Target density of KTi2TaO6 (P4mm) and the pressure that yields it

This section determines the pressure that gives KTi2TaO6 (P4mm) a density of 5.5 g/cm³, within 0.1 g/cm³, from PET-OMat-S calculations in UPET. The available settings are limited to 0, 5, 10 and 15 GPa.

Our starting point is 10 GPa, with a result of 5.7 g/cm³. So far the result is too high. From physics, pressure raises the density. This points to 5 GPa, and the run gives 5.5 g/cm³. The result meets the target of 5.5 g/cm³ within the tolerance, so the search stops after two runs.